Using r2SCAN in VASP 6.6.1, we determine at which pressure the lattice parameter a of HfGeO4 (I4_1/a) comes to 4.7474 Å, within 0.0050 Å. For this question, results exist at 0, 5, 10 and 20 GPa only.

At 0 GPa, the starting point, the result is 4.8472 Å. The value so far is too high. Since pressure usually shortens the lattice parameters, the next setting to try is 10 GPa, which gives 4.7956 Å. The last two results, joined by a straight line, reach the target at about 19.3 GPa. Taking the nearest available setting, 20 GPa, gives 4.7497 Å. The value is within the tolerance, which completes the search after three runs.